At which share of P replaced by As does the refractive index at 589 nm of MgP4 (P2_1/c) reach 3.84, within 0.04? To answer this, calculations with SCAN+rVV10 in VASP 6.6.1 are run at several settings. Before these calculations, the crystal structures had been relaxed with a different method, namely HSE06. In answering it, we can draw only on calculations at 0, 12.5, 50, 75 and 100 %, the settings at which runs are possible.

Starting at 100 %, we obtain 4.20.

An extreme setting was used for the first run, and the value it produced is too high. This leaves settings on one side only, and the natural next step is 50 %. That run gives 3.75.

With the target enclosed by the runs at 50 % and 100 %, the next choice is 75 %, between these two settings. There the result is 3.97.

In the end, no setting qualifies. The target of 3.84 falls between the results for the adjacent settings 50 % and 75 %, and both lie outside the tolerance. The closest result belongs to 50 %, namely 3.75, and linear interpolation between the two indicates that the target would be met at about 60 %.